# A target effective electron mass among crystals that contain sodium

Question: which of 11 crystals that contain sodium has an effective electron mass of 0.88 mₑ, within 0.09 mₑ? The effective electron mass is calculated with PBEsol+D3(BJ) in GPAW 26.7.0, one candidate at a time. Before these calculations, each structure was relaxed with PBEsol.

Known minimum direct gaps of the candidates, from earlier calculations:

| candidate | structure | minimum direct gap (eV) |
|---|---|---|
| NaLaMg4Sb4 | P2/m | 0.516 |
| NaLaMg4As4 | P2/m | 0.834 |
| NaHS | Pmc2_1 | 3.021 |
| NaLiS2 | P6_3/mmc | 1.359 |
| NaLiSe2 | P6_3/mmc | 0.475 |
| NaClO3 | P2_1/m | 5.095 |
| Na4HgP2 | R-3m | 1.081 |
| NaNO3 | R-3c | 3.312 |
| NaLiH4N2 | Fdd2 | 2.194 |
| NaLaMg4P4 | P2/m | 0.918 |
| NaN3 | C2/m | 4.329 |

Guide: among crystals that contain sodium, earlier results link a larger minimum direct gap with a larger effective electron mass in most cases.

NaLaMg4Sb4 is calculated first and gives 0.31 mₑ. Too low, so next a crystal with a larger minimum direct gap: NaLiS2, at 1.359 eV. It gives 0.85 mₑ. The search is over: this is the crystal sought. Total: two runs.